## Reaching a wanted volume per atom in AlGaSbAs (P3m1): a scan of the pressure

Calculations with PBEsol in VASP 6.6.1 are used to find the pressure at which AlGaSbAs (P3m1) has a volume per atom of 25.076 Å³, to within 0.030 Å³. At settings other than 0, 0.5, 1 and 1.5 GPa, no runs could be done.

The first run, at 0 GPa, gives 25.686 Å³. Up to this point the value was too high. It is known that pressure lowers the volume per atom, so the search moved to 1 GPa and obtained 25.282 Å³.

From a straight line through the last two runs, the target should be reached near 1.51 GPa. The run at 1.5 GPa, the nearest available setting, gives 25.093 Å³. This is within the tolerance, so the search ended after three runs.